### Screening crystals that contain boron for a target effective hole mass

Target: an effective hole mass of 1.221 mₑ within 0.100 mₑ, among 12 crystals that contain boron. Each candidate is calculated in turn with PBE in GPAW.

The minimum direct gap of the candidates, from earlier calculations:

```
candidate            minimum direct gap (eV)
GaBP2 (P-4m2)                           0.75
BAs (zinc blende)                       3.26
Ba3CaMg2B3O9F3 (R3)                     4.11
InB3N4 (P-6m2)                          0.41
GaBAs2 (P-4m2)                          0.60
KBe2BO3F2 (R32)                         6.06
GaBSbP (P3m1)                           0.78
AlBP2 (P-4m2)                           0.77
MgZrB2O6 (R-3)                          4.30
LuBO3 (R-3c)                            5.37
InB2N3 (Cm)                             2.50
BN (wurtzite)                           8.24
```

Previous results for crystals that contain boron mostly pair a larger minimum direct gap with a larger effective hole mass, and candidates are chosen accordingly. The first candidate, GaBP2, gives 0.243 mₑ. Since the target is undershot, the next candidate is InB2N3, whose minimum direct gap is larger at 2.50 eV, and it returns 1.179 mₑ. Match found after two runs: this crystal meets 1.221 mₑ within tolerance.